It was to be found which of 11 films with (110) faces reaches an ionisation energy of 5.517 eV, within 0.080 eV. For this, the candidates were calculated one at a time with r2SCAN, using GPAW 26.7.0.

The table below gives the band gap for each candidate, as obtained in earlier calculations.

```
candidate        crystal structure                    film  band gap (eV)
InCuTe2(110)                 I-42d                   4.5 Å            1.2
SiO2(110)                    I-42d                  10.6 Å            4.4
Rb2KCl3(110)                     –  8 Å, Rb at the surface            5.0
Na2Se(110)            antifluorite                  14.5 Å            2.5
ZnS(110)               zinc blende                   3.8 Å            3.3
MgPb2Te2Se(110)               I4mm                   9.4 Å            1.1
SnPbTe2(110)                P4/mmm                   9.5 Å            0.5
AgInTe2(110)                 I-42d                   6.8 Å            1.3
GaCuSe2(110)                 I-42d                   4.0 Å            2.3
TiRhAs(110)           half-Heusler                   4.1 Å            0.5
CdSnP2(110)                  I-42d                   4.2 Å            1.6
```

The candidates were chosen with the help of earlier results for films with (110) faces, in which a larger band gap mostly goes together with a higher ionisation energy.

The first candidate taken was TiRhAs(110), and its ionisation energy came out as 4.249 eV. Too low, so the search moved to a larger band gap, choosing GaCuSe2(110) at 2.3 eV. It gave 5.780 eV. A linear estimate from the last two results places the target at a band gap of about 2.0 eV. The nearest remaining candidate is CdSnP2(110), at 1.6 eV, which gave 5.755 eV. To bring the result down, AgInTe2(110) was taken next, as its band gap of 1.3 eV is smaller. It gave 5.470 eV. This crystal is therefore the one that was looked for, and the search was ended there.